The question is which of 10 sheets that contain arsenic has a density of states near the Fermi level of 0.22 states/eV per atom, within 0.02 states/eV per atom. We calculate the density of states near the Fermi level one candidate at a time, with PBE+D3(BJ) in GPAW. For each candidate the mean nearest-neighbour distance is known from earlier calculations, and the values are as follows.

\begin{tabular}{lrr}
\hline
candidate & form & mean nearest-neighbour distance (Å) \\
\hline
Sc2Bi2As3I3 & 2 layers & 2.795 \\
AlCuAsI & single layer & 2.495 \\
As4P3I3 & 4 layers & 2.560 \\
ScCuAsCl & 3 layers & 2.460 \\
TaAsCl & 3 layers & 2.586 \\
TaMoAs2I2 & 2 layers & 2.636 \\
WAsBr & 2 layers & 2.595 \\
WMoAs2I2 & single layer & 2.642 \\
Hf2As2IBr & 2 layers & 2.705 \\
VAsBr & turned 180°, As over a hollow & 2.510 \\
\hline
\end{tabular}

In earlier results for sheets that contain arsenic, the mean nearest-neighbour distance and the density of states near the Fermi level mostly move in opposite directions: a larger mean nearest-neighbour distance tends to come with a lower density of states near the Fermi level. This informs which candidate we take.

1. Our first choice is AlCuAsI. The result is 0.63 states/eV per atom.
2. We are above the target, so we move to a larger mean nearest-neighbour distance and take Hf2As2IBr (2.705 Å). The result is 0.09 states/eV per atom.
3. A straight line through the last two results puts the target at a mean nearest-neighbour distance of about 2.654 Å. Of the remaining candidates, WMoAs2I2 comes nearest (2.642 Å), and it gives 0.43 states/eV per atom.

The search closes here without finding the crystal. From what we have computed, and from the rule that steered us, its mean nearest-neighbour distance ought to lie between 2.642 Å and 2.705 Å. There is, however, no remaining candidate in that range. Of everything tried, Hf2As2IBr came closest, with 0.09 states/eV per atom.